### Which pressure gives Pt2Si (I4/mmm) the right minimum optical phonon frequency

The question here is at which pressure the minimum optical phonon frequency of Pt2Si (I4/mmm) reaches 131.27 cm⁻¹, within 0.50 cm⁻¹. We'll answer it with RPBE calculations in VASP. The runs are limited to 0, 1.5, 3 and 6 GPa, with nothing in between.

Starting at 0 GPa, we get 125.37 cm⁻¹. Here the first run already used the outermost setting and landed too low. With only one side left to try, we take 1.5 GPa, and the result is 128.20 cm⁻¹. If you draw a straight line through the last two points, it reaches the target near 3.1 GPa. So we go to 3 GPa, the closest available, and get 130.93 cm⁻¹. That's within the tolerance of the target, so we can stop here.